Screening indium-doped crystals for a target change in volume per atom

The question is which of 11 indium-doped crystals reaches a change in volume per atom of 1.90 %, with a tolerance of 0.10 %. Candidates are calculated individually with PET-OMat-S in UPET.

For each candidate, the distance to the site's neighbours from earlier calculations is given below.

```
candidate   crystal structure                      defect  mean distance to neighbours (Å)
Au2Pb             cubic Laves  In-doped, cell of 24 atoms                             2.84
PtSb2                    Pa-3  In-doped, cell of 24 atoms                             2.79
Si3SnC4                  P3m1  In-doped, cell of 32 atoms                             2.15
Li2MgBi                P4/mmm  In-doped, cell of 32 atoms                             3.09
Si3GeO8                  P2/m  In-doped, cell of 48 atoms                             2.07
Si4Ge3C                 P-43m  In-doped, cell of 32 atoms                             2.31
Cd2Sn2Sb3P                 C2  In-doped, cell of 32 atoms                             2.79
MgGePb2N4                 I-4  In-doped, cell of 32 atoms                             2.18
PdPt3Si2                 C222  In-doped, cell of 24 atoms                             2.78
Mg2ZnO3                 P-3m1  In-doped, cell of 48 atoms                             2.21
Ge4SeS3                    Cm  In-doped, cell of 32 atoms                             2.89
```

The candidates are indium-doped crystals. For such indium-doped crystals, earlier results link a larger distance to the site's neighbours with a smaller change in volume per atom in most cases. The choice relies on this link.

1. For the first candidate, In-doped Cd2Sn2Sb3P, the change in volume per atom comes out as -0.32 %.
2. The value falls short of the target, so the search moves to a smaller distance to the site's neighbours. In-doped MgGePb2N4, at 2.18 Å, gives 1.84 %.

This crystal meets the target, which ends the search.